# Which biaxial strain in the (001) plane yields the wanted density for Ni3PtSi4 (Pm)

Runs with r2SCAN in VASP 6.6.1 search for the biaxial strain in the (001) plane that brings the density of Ni3PtSi4 (Pm) to 7.82 g/cm³, within 0.01 g/cm³. At -0.75, 0, +0.75 and +1.5 % a run is possible, and at no other setting.

At 0 %, the first result is 7.88 g/cm³.
Current value: too high. It is known that stretching a crystal usually lowers its density. Accordingly, +1.5 % comes next and gives 7.76 g/cm³.
A straight line through the last two runs reaches the target near +0.75 %. The nearest available setting is +0.75 %, which gives 7.82 g/cm³.
With 7.82 g/cm³, the run at +0.75 % meets the target. This took three runs in all.